For WMoTe3S (P3m1), the biaxial strain in the (0001) plane is sought at which the band gap equals 0.348 eV to within 0.020 eV. The runs were made in Quantum ESPRESSO with LDA. Relaxation of the crystal structures was carried out earlier with rev-vdW-DF2. The choice of setting is confined to -2, -1, 0 and +2 %, as runs cannot be performed anywhere else.

A first run was made at -2 %, giving 0.404 eV.

The first run used an extreme setting and gave too high a value. The search can therefore proceed in one direction only, and -1 % is selected next. The result is 0.358 eV.

The value is accepted, since it falls within the tolerance of the target. The search ends after two runs.